Which pressure brings NiSi (Pnma) to the wanted lattice parameter a

At which pressure does NiSi (Pnma) reach a lattice parameter a of 5.088 Å, within 0.003 Å? I worked this out with r2SCAN calculations in GPAW. Keep in mind that the calculations can only be done at 0, 2, 4, 6 and 8 GPa.

At 8 GPa, the first result was 5.061 Å.

With the current value too low, and given that pressure usually shortens the lattice parameters, the sensible next step was 6 GPa. It produced 5.078 Å.

A straight line through the last two runs reaches the target at about 4.8 GPa. The nearest setting available is 4 GPa, which gave 5.094 Å.

Neither of the adjacent settings 4 GPa and 6 GPa gets within the tolerance, although 5.088 Å lies between what they give. The best of them is 4 GPa, with 5.094 Å. By linear interpolation the target would be reached at about 4.8 GPa, which is not one of the available settings.

The table that follows lists the same runs again, in the order in which they were made.

```
pressure (GPa)  a (Å)
8               5.061
6               5.078
4               5.094
```